### ZrHfVN3 (P3m1) and its density: a scan of biaxial strain in the (0001) plane

The aim is to find the biaxial strain in the (0001) plane at which the density of ZrHfVN3 (P3m1) reaches 9.24 g/cm³, to within 0.01 g/cm³. This is determined from calculations with PET-OMat-S in UPET. The settings open to calculation are limited to -2.4, -1.6, -0.8 and 0 %.

A first run at 0 % yields 9.16 g/cm³.
At this stage the result is too low. It is known that stretching a crystal usually lowers its density, so the search moved to -1.6 %, which gave 9.32 g/cm³.
On a linear estimate from the two latest runs, the target lies near -0.80 %. The nearest setting is -0.8 %, giving 9.24 g/cm³.
This lies within the tolerance, so the search ends here.